The density of TiNbN2 (P4/mmm) should reach 7.008 g/cm³ within 0.007 g/cm³. The strain along [001] under uniaxial stress is varied to find the point. Method: PBEsol, program: VASP 6.6.1. The choice is limited to -1.6, -0.8, 0, +0.8 and +1.6 %. Runs at other settings are not possible.

The first run is at 0 %. It gives 7.042 g/cm³. The value so far is too high. It is known that stretching a crystal usually lowers its density. So the next setting is +0.8 %. It gives 7.006 g/cm³. This is close enough. The search is complete after two runs. By interpolation, the setting for exactly 7.008 g/cm³ is about +0.756 %.